A wanted formation energy among crystals that contain hafnium

Among 10 crystals that contain hafnium, I want one whose formation energy is -0.997 eV/atom, within 0.050 eV/atom. I run HSE06 in the unnamed code, one candidate after another. Each candidate's mean nearest-neighbour distance, taken from earlier calculations, is shown below.

\begin{tabular}{lrr}
\hline
candidate & structure & mean nearest-neighbour distance (Å) \\
\hline
HfTiN2 & R-3m & 2.17 \\
HfTi3O8 & Immm & 1.95 \\
HfZn3Al3 & R-3m & 2.80 \\
Hf2N & CdI2 type & 2.26 \\
Hf3AlN & Cmcm & 2.36 \\
HfTi2C3 & Immm & 2.18 \\
HfNiSi2 & Pmn2\_1 & 2.43 \\
Hf3TiN4 & P4/mmm & 2.19 \\
HfNbV2N4 & P4/mmm & 2.15 \\
ZrHfNb2N4 & P3m1 & 2.21 \\
\hline
\end{tabular}

For crystals that contain hafnium, I know from earlier results that the formation energy is mostly higher when the mean nearest-neighbour distance is larger. I pick candidates accordingly.

Starting with Hf3TiN4: -1.754 eV/atom. Too low a result was obtained, and the next candidate, HfNiSi2, was picked for its larger mean nearest-neighbour distance of 2.43 Å. Its result is -0.597 eV/atom. A linear estimate gives a mean nearest-neighbour distance of about 2.35 Å. Among the remaining candidates, Hf3AlN is closest with 2.36 Å. It gives -1.012 eV/atom. So this is the one, and I stop here.